Suppose we need a maximum gap near the Fermi level of 0.9 eV, within 0.1 eV, and have 12 cadmium-doped crystals that contain selenium to choose from. Using PBEsol in VASP 6.6.1, we calculate the maximum gap near the Fermi level of one candidate after another. From earlier calculations we already know the distance to the site's neighbours for each candidate:

```
candidate  crystal structure                             defect  mean distance to neighbours (Å)
Pb2TeSe                 R-3m         Cd-doped, cell of 28 atoms                           2.9779
Zn3SeS2                 Imm2         Cd-doped, cell of 30 atoms                           2.5384
MgZnSe2                 P3m1         Cd-doped, cell of 36 atoms                           2.6377
BiSbTe2Se                  –  Cd-doped, sheet, cell of 20 atoms                           2.9440
Ag3AsSe4               I-42m         Cd-doped, cell of 32 atoms                           2.6445
Ga2HgSe4                 I-4         Cd-doped, cell of 35 atoms                           2.6351
Mg2SeS                   R3m         Cd-doped, cell of 28 atoms                           2.5735
ZnIn2Se4                 I-4         Cd-doped, cell of 35 atoms                           2.6311
Zn6SeS5                 P3m1         Cd-doped, cell of 36 atoms                           2.5209
MgZn2Se3                P3m1         Cd-doped, cell of 24 atoms                           2.6156
Zn2SeS                 P-4m2         Cd-doped, cell of 32 atoms                           2.5010
Mg3TeSeS                P3m1         Cd-doped, cell of 24 atoms                           2.6174
```

Earlier results for cadmium-doped crystals that contain selenium show that those with a larger distance to the site's neighbours mostly have a smaller maximum gap near the Fermi level. We use this to guide the choice.

Starting with Cd-doped Pb2TeSe, we get a maximum gap near the Fermi level of 0.6 eV.

The result is below the target, so we move to a smaller distance to the site's neighbours. The crystal Cd-doped BiSbTe2Se, at 2.9440 Å, gives 0.7 eV.

Since the value is too low, the next candidate has a smaller distance to the site's neighbours: Cd-doped Ag3AsSe4 with 2.6445 Å, giving 0.7 eV.

Too low. We pick a crystal with a smaller distance to the site's neighbours, Cd-doped Mg2SeS (2.5735 Å), and get 2.4 eV.

Fitting a straight line to the last two points suggests a distance to the site's neighbours of about 2.6361 Å. The candidate closest to that is Cd-doped Ga2HgSe4 (2.6351 Å): 0.9 eV.

That is close enough to the target of 0.9 eV, so this crystal is the answer.